The pressure at which ScTaO4 (Cmc2_1) reaches a given lattice parameter b

This part of the data set asks at which pressure the lattice parameter b of ScTaO4 (Cmc2_1) reaches 15.67 Å, within 0.05 Å. The answer comes from calculations with PBEsol in GPAW 26.7.0. The settings covered by the runs are 0, 3, 6 and 12 GPa. No other settings can be checked with this data.

The first setting tried is 12 GPa, and the result is 14.77 Å. The value so far is too low. Since pressure usually shortens the lattice parameters, the next run uses 3 GPa, which gives 15.38 Å. The last two runs define a straight line that meets the target at about −1.3 GPa. The nearest setting available is 0 GPa, where the calculation gives 15.70 Å. The result is within the tolerance, so the search stops here.